Matching a target volume per atom within a set of crystals of three elements

This search asks which of 10 crystals of three elements reaches a volume per atom of 12.66 Å³, with a tolerance of 0.30 Å³. The calculations use PET-OMat-S in UPET 0.3.1 and treat the candidates one by one.

Before calculating anything, we collect the known mean atomic mass of every candidate in a table.

```
candidate         mean atomic mass (u)
Hg3TeSe2 (P-3m1)                147.89
TiRu3O8 (Immm)                   39.92
Sc2InN3 (P2_1/m)                 41.13
LuYZn17 (R3m)                    72.39
Zr2CN (P-3m1)                    52.12
In2Cu3Ag3 (Pmm2)                 92.99
TaNbN2 (Pmm2)                    75.47
LuGa2Pt (P4/mmm)                127.37
W2MoSi6 (Immm)                   70.24
ScGa5N6 (P-4m2)                  39.80
```

A helpful pattern comes from earlier results for crystals of three elements: when the mean atomic mass is higher, the volume per atom is mostly larger too. We use this to decide where to look.

Our first choice is TiRu3O8. Its volume per atom turns out to be 10.73 Å³.

The result is too low. Following our rule, we turn to Zr2CN, which has a higher mean atomic mass of 52.12 u, and obtain 12.61 Å³.

So this is the crystal we were looking for, with a result close enough to 12.66 Å³. The search took two runs.